# Finding the right electron affinity among sheets that contain tellurium

Calculations with r2SCAN in VASP 6.6.1, made one candidate at a time, are used to find which of 11 sheets that contain tellurium reaches an electron affinity of 5.029 eV, within 0.050 eV. Previous calculations supply the band gap of all the candidates, gathered in the table below.

\begin{tabular}{lr}
\hline
candidate & band gap (eV) \\
\hline
BiAs5Te7Se2 & 0.6 \\
Bi2Sb4Te9 & 0.9 \\
SnTe & 1.0 \\
Hf2TeSe2S & 0.5 \\
ThTe2I2 & 1.8 \\
Al3TeSeS & 2.1 \\
SnTe2 & 0.0 \\
W2Te3S & 1.2 \\
Hf4TeS7 & 1.1 \\
Hf3TeSeS4 & 1.2 \\
Sn3BiSb5Te12 & 0.8 \\
\hline
\end{tabular}

For sheets that contain tellurium, past results indicate that the band gap and the electron affinity tend to move in opposite directions. A larger band gap therefore points to a smaller electron affinity, which informs the next choice.

For Hf3TeSeS4, the first crystal calculated, the electron affinity is 4.913 eV. Since the value is below the target, a crystal with a smaller band gap comes next. Hf4TeS7, whose band gap is 1.1 eV, yields 5.026 eV. That settles it: this is the crystal that meets the target of 5.029 eV.